## A search among films with (10-10) faces for a chosen maximum atomic spin moment

Goal: a maximum atomic spin moment of 3.779 μB, to within 0.080 μB. The candidates are 15 films with (10-10) faces. LDA calculations in SIESTA are run for one at a time. Before these calculations, the crystal structures had been relaxed with another method, PBEsol.

The density of states near the Fermi level of every candidate is known from earlier calculations. Here they are.

```
candidate,crystal structure,film,DOS within 0.2 eV of the Fermi level (states/eV per atom)
Ti2CrN3(10-10),P-3m1,7.7 Å,0.456
Cr3NiSb4(10-10),P-3m1,10.3 Å,0.646
FeSe(10-10),–,"10 Å, Se at the surface",1.211
Fe3TeSe2(10-10),–,"10 Å, Te at the surface",1.223
Mn3Sb2P(10-10),–,"10 Å, P at the surface",0.841
MnSb(10-10),–,"10 Å, Sb at the surface",0.809
Mn3Sb2As(10-10),–,"10 Å, As at the surface",0.758
Mn3BiSb2(10-10),–,"10 Å, Bi at the surface",0.786
CrTe(10-10),NiAs type,10.5 Å,0.615
FeNi(10-10),R-3m,5.0 Å,1.110
NbFe2(10-10),P6_3/mmc,8.1 Å,1.579
Fe3Se2S(10-10),–,"10 Å, S at the surface",1.266
NiPd(10-10),R-3m,6.1 Å,1.697
MnPdTe2(10-10),P-3m1,14.3 Å,0.535
Ba2TiMnSe6(10-10),P-3m1,18.0 Å,0.334
```

Among films with (10-10) faces, a higher density of states near the Fermi level mostly goes with a smaller maximum atomic spin moment. Earlier results show this. We use it to pick the next candidate.

1. We start with Mn3Sb2As(10-10). The result is 3.267 μB.
2. Below target, so the search turns to a lower density of states near the Fermi level. MnPdTe2(10-10) has 0.535 states/eV per atom and gives 3.750 μB.

That is close enough to 3.779 μB. The search ends after two runs.